## The strain along [1-100] under uniaxial stress at which RbClO3 (R3m) reaches a target volume per atom

The question here is which strain along [1-100] under uniaxial stress gives RbClO3 (R3m) a volume per atom of 19.58 Å³, within 0.01 Å³. We calculate the volume per atom with PBE, using VASP. We can only run the calculations at -0.8, 0, +0.8 and +1.6 %.

The first run, at +0.8 %, gives 19.55 Å³.

The result falls short of the target. To find the direction, we need a second run, and at 0 % it gives 19.58 Å³. Since the value is within the tolerance, the search ends.